Candidates are calculated one after another until one has a shear modulus of 128.4 GPa, within 4.0 GPa. The pool holds 10 crystals of space group Pmmm that contain oxygen. The method is PET-OMAD-S in UPET. Each candidate has a volume per atom from earlier calculations. These values are collected in the table.

```json
[
  {"candidate": "Hf2SiGeO8", "volume per atom (Å³)": 10.675},
  {"candidate": "HfMoO4F2", "volume per atom (Å³)": 15.459},
  {"candidate": "W2SiGeO8", "volume per atom (Å³)": 10.042},
  {"candidate": "Si3GeO8", "volume per atom (Å³)": 8.247},
  {"candidate": "ZrTeO4F2", "volume per atom (Å³)": 16.675},
  {"candidate": "ZrMoO4F2", "volume per atom (Å³)": 15.707},
  {"candidate": "HfWO4", "volume per atom (Å³)": 11.789},
  {"candidate": "ZrWO4F2", "volume per atom (Å³)": 15.782},
  {"candidate": "TiSi3O8", "volume per atom (Å³)": 8.514},
  {"candidate": "MoSnO4F2", "volume per atom (Å³)": 15.140}
]
```

The choice of candidate follows a rule for crystals of space group Pmmm that contain oxygen. In earlier results, a larger volume per atom mostly came with a lower shear modulus.

The first candidate is ZrTeO4F2. Its shear modulus comes out as 60.2 GPa. A result that is too low calls for a smaller volume per atom. The candidate Hf2SiGeO8 has 10.675 Å³. It yields 96.4 GPa. This is below the target. The next candidate should have a smaller volume per atom. The choice is Si3GeO8 (8.247 Å³), which gives 184.0 GPa. The last two results, joined by a straight line, suggest a volume per atom of about 9.788 Å³. Among those left, W2SiGeO8 (10.042 Å³) is closest, and it gives 129.8 GPa. This result meets the target of 128.4 GPa. The search ends with this crystal.